Calculations with LDA in CP2K 2026.2 are used to find the biaxial strain in the (110) plane at which the minimum direct gap of LaYSc2O6 (I-42m) comes to 2.907 eV, allowing a deviation of 0.010 eV. Only the settings 0, +0.5, +1 and +1.5 % are accessible to calculation.

Starting at 0 %, one obtains 3.138 eV. The first run used a setting at one end of the available range, and its result was too high. Only settings on one side therefore remain, and the next run uses +0.5 %, which gives 3.059 eV.

Drawing a straight line through the two most recent results, one expects the target at roughly +1.46 %. At +1.5 %, the nearest setting to this, the value is 2.914 eV. This result agrees with the target of 2.907 eV within the tolerance, and the search ends after three runs.

For reference, every run is collected below in the order of execution.

```
strain (%)	minimum direct gap (eV)
0	3.138
0.5	3.059
1.5	2.914
```